For Zr3Si3N8 (R3), the biaxial strain in the (0001) plane yielding a band gap of 2.48 eV to within 0.01 eV is sought. PBEsol calculations with GPAW 26.7.0 are used for this purpose. Calculations were restricted to -4.5, -3, -1.5 and 0 %.

A value of 2.41 eV results from the initial calculation at 0 %. The value from the first run at an extreme setting was found to be too low, which left settings on one side only. -3 % was taken next and gave 2.55 eV. A linear estimate from the last two runs places the target near -1.5 %, so the closest available setting, -1.5 %, is used next and yields 2.47 eV. The result falls within the tolerance, and the search was terminated at this point.

The runs are summarized below in chronological order.

```
strain (%)  band gap (eV)
0                    2.41
-3                   2.55
-1.5                 2.47
```